Our target is an elastic constant C13 of 63 GPa, with a tolerance of 3 GPa, somewhere among 9 crystals that contain gallium. We calculate the candidates one by one with MACE-MPA-0+D3(BJ) in MACE 0.3.16.

Earlier calculations give the formation energy of each candidate, listed in the table below.

<table>
<tr><th>candidate</th><th>formation energy (eV/atom)</th></tr>
<tr><td>Sc2GaInSe6 (P-3m1)</td><td>-0.9118</td></tr>
<tr><td>LaGaBi2O6 (R3)</td><td>-2.0883</td></tr>
<tr><td>GaInO3 (R-3)</td><td>-1.9217</td></tr>
<tr><td>LaGaB2O6 (R3)</td><td>-2.7585</td></tr>
<tr><td>GaIn3Se2S2 (P3m1)</td><td>-0.5504</td></tr>
<tr><td>AlGa4As5 (I-4m2)</td><td>-0.3417</td></tr>
<tr><td>YAlGa2O6 (R3)</td><td>-2.7313</td></tr>
<tr><td>GaIn4As5 (R3m)</td><td>-0.1911</td></tr>
<tr><td>MgScGaO4 (R3m)</td><td>-2.9100</td></tr>
</table>

Earlier results for crystals that contain gallium show that those with a higher formation energy mostly have a lower elastic constant C13. This guides which candidate to try next.

For the first candidate, YAlGa2O6, the calculation gives 94 GPa. That is too high, so the next candidate has a higher formation energy: GaInO3, with -1.9217 eV/atom. It gives 114 GPa. With GaInO3, the value moved away from the target instead of toward it. The formation energy alone does not decide the outcome, and we continue. Since the value is too high, we pick AlGa4As5, whose formation energy is higher at -0.3417 eV/atom. The calculation gives 61 GPa. This is the crystal the search was looking for.